This part of the data set looks for a crystal among 10 crystals that contain nitrogen whose band gap is 3.565 eV, to within 0.100 eV. Candidates are calculated one after the other with TPSS in VASP 6.6.1. The calculations start from crystal structures that had previously been relaxed with PBEsol.

The table below gives the mean atomic mass of each candidate, which was already known before the search began.

```
candidate,structure,mean atomic mass (u)
Ti2MoN3,P-3m1,39
Hf4C3N,Cmmm,96
V3Ga2N,P4_132,51
ScAlN2,C2/m,25
MgZnSi2N4,Pc,25
ScGaN2,C2/m,36
ZnCd2N2,I4/mmm,64
Zr3Si3N8,R3,34
YSc4InN6,Cm,39
ZrCrN2,P-6m2,43
```

The choice of candidates followed a trend seen in earlier results for crystals that contain nitrogen, where a higher mean atomic mass mostly comes with a smaller band gap.

For V3Ga2N, the first crystal tried, the result is 0.000 eV. The value falls short, so MgZnSi2N4 is calculated next, as its mean atomic mass of 25 u is lower. This gives 3.517 eV. With this the search ended, since this crystal meets the target of 3.565 eV, after two runs in total.